### Tuning the maximum zone-centre phonon frequency without LO shift of Al2Ga2Sb3As (R3m) by strain along [0001] under uniaxial stress

The aim is to find the strain along [0001] under uniaxial stress that gives Al2Ga2Sb3As (R3m) a maximum zone-centre phonon frequency without LO shift of 338.93 cm⁻¹, to within 0.40 cm⁻¹. Runs with r2SCAN in the unnamed plane-wave code settle the question. Runs are available only at the following settings: -2.25, -1.5, -0.75 and 0 %.

A first run at 0 % yields 335.98 cm⁻¹. A first run at the edge of the range gave too low a value. There is nothing further out to try, so the search moves inward to −1.5 %, which yields 341.53 cm⁻¹.

The last two runs, joined by a straight line, give an estimate of about −0.80 %. The next run therefore goes to −0.75 %, the nearest available setting, giving 338.72 cm⁻¹. This is close enough to 338.93 cm⁻¹, so no further runs are needed.

Here is the full list of runs, kept in the order in which they were made.

| strain (%) | max. phonon at Γ, no LO shift (cm⁻¹) |
|---|---|
| 0 | 335.98 |
| −1.5 | 341.53 |
| −0.75 | 338.72 |